Target: a maximum zone-centre phonon frequency without LO shift of 592.17 cm⁻¹, within 30.00 cm⁻¹, among 9 crystals of space group R3. Candidates are computed in turn with PET-OMAD-S in UPET 0.3.1.

The mean nearest-neighbour distance of every candidate is known from earlier calculations and listed below.

```
candidate,mean nearest-neighbour distance (Å)
MgCdGe2O6,1.9313
Hf3Si3N8,1.8002
SrSiSb,2.7671
InAgAu4,2.8861
SrGaSb,2.8144
Sn3TeSe3S2,2.6612
Zn2Ge2N3Cl3,2.0643
Zn2WGeO6,1.9001
Ge3Sn3N8,1.8936
```

The choice is guided by earlier results for crystals of space group R3: a larger mean nearest-neighbour distance has mostly come with a lower maximum zone-centre phonon frequency without LO shift.

1. First up is SrGaSb, at 216.30 cm⁻¹.
2. The result is too low. Next comes Zn2Ge2N3Cl3, whose mean nearest-neighbour distance is smaller (2.0643 Å). It gives 712.90 cm⁻¹.
3. To come down, the next choice is Sn3TeSe3S2, whose mean nearest-neighbour distance of 2.6612 Å is larger. It gives 284.85 cm⁻¹.

Search closed without a match. The results so far and the search rule place the wanted crystal at a mean nearest-neighbour distance between 2.0643 Å and 2.6612 Å, but none of the untried candidates falls in that range. The closest result was that of Zn2Ge2N3Cl3, at 712.90 cm⁻¹.